This page records a search among 9 crystals that contain hafnium for a formation energy of −1.045 eV/atom (tolerance 0.090 eV/atom). Each candidate was calculated individually with PBE as implemented in GPAW.

The mean atomic mass is available for all candidates and is tabulated here.

```
candidate             mean atomic mass (u)
Hf2CN (P4/mmm)                          96
Zr2HfTiO8 (P-4m2)                       45
MgHfOs2C4 (P4mm)                        79
ZrHfTaNbO8 (Cmm2)                       56
Hf2TiSiO8 (I-4m2)                       47
Zr4HfN5 (I4/m)                          61
ZrHfO4 (I4_1/a)                         56
NaLi2HfCuSe4 (P-42m)                    66
Zr3HfSe8 (Pmmm)                         90
```

Within crystals that contain hafnium, the mean atomic mass and the formation energy have mostly risen together in earlier results, those with a higher mean atomic mass having a higher formation energy. The next candidate is chosen accordingly.

Starting with Zr4HfN5, the result is −1.747 eV/atom.

As the result falls short of the target, the search moves to a higher mean atomic mass. The next candidate, MgHfOs2C4 (79 u), yields 0.358 eV/atom.

Linear estimate from the last two results: a mean atomic mass of about 67 u. The closest remaining candidate is NaLi2HfCuSe4, at 66 u. It gives −1.062 eV/atom.

This is the crystal that was looked for, and the search concludes after three runs.